**Finding the strain along [100] under uniaxial stress that gives Al2Ga2SiO8 (C2/m) a wanted band gap**

Using LDA in SIESTA 5.4.2, we calculate the band gap of Al2Ga2SiO8 (C2/m) at several values of the strain along [100] under uniaxial stress until it reaches 3.32 eV, within 0.01 eV. The calculations use crystal structures that had already been relaxed with another method, PBEsol. Calculations are available only at -0.8, 0, +0.8 and +1.6 %, so the answer has to be chosen from among these settings.

A first calculation at +0.8 % yields 3.27 eV. The value is below the target, but one run alone does not show the direction, so we try +1.6 % next and obtain 3.22 eV. On a straight line through the last two points, the target lies at about 0.00 %. The closest setting we can use is 0 %, and there the result is 3.32 eV. This meets the target of 3.32 eV within the tolerance, which ends the search.

Each run mentioned above appears once in the table that follows, in the order it was done.

```
strain (%)  band gap (eV)
0.8                  3.27
1.6                  3.22
0                    3.32
```